# Which of the crystals of space group Amm2 has the minimum direct gap we want

We're looking through 13 crystals of space group Amm2 for a minimum direct gap of 3.3 eV, with a tolerance of 0.1 eV. The minimum direct gap of each candidate is calculated with r2SCAN in the unnamed code as we go.

Earlier calculations have the formation energy for all the candidates, listed below.

```
candidate   formation energy (eV/atom)
NaTaO3                         −2.8734
KScZr2O6                       −3.3052
Nb6PbO16                       −2.7623
LiTaO3                         −2.8325
ScVPb2O6                       −2.3935
Sr2ZrTiO6                      −3.4875
Sr2NbBiO6                      −2.5691
Al2In2AsP3                     −0.5302
ScTaPb2O6                      −2.5835
BaCaSn2O6                      −2.4013
SnAs2H5CI3                      0.1590
KTaO3                          −2.9262
Ca2NbBiO6                      −2.5714
```

Earlier results for crystals of space group Amm2 show that those with a higher formation energy mostly have a smaller minimum direct gap, so we use that to choose.

We start with BaCaSn2O6, whose minimum direct gap comes out as 2.7 eV. Below the target. Next is KTaO3, whose formation energy is lower at −2.9262 eV/atom, giving 3.3 eV. So the search is over, since this crystal is the one being looked for.